Search over share of Ge replaced by Sn for a target density in GeO2 (rutile)

At which share of Ge replaced by Sn does the density of GeO2 (rutile) reach 6.777 g/cm³, within 0.030 g/cm³? Calculations with r2SCAN in the unnamed plane-wave code answer this. At settings other than 0, 25, 50, 75 and 100 %, no runs can be done.

With 100 % as the starting point, the value is 6.902 g/cm³.

With the first run at a limit of the range and its value too high, the remaining choices all lie on one side. The run at 50 % yields 6.596 g/cm³.

A straight line through the last two runs reaches the target at about 80 %. The nearest available setting, 75 %, gives 6.767 g/cm³.

This falls within the tolerance, so the search for 6.777 g/cm³ ends with three runs.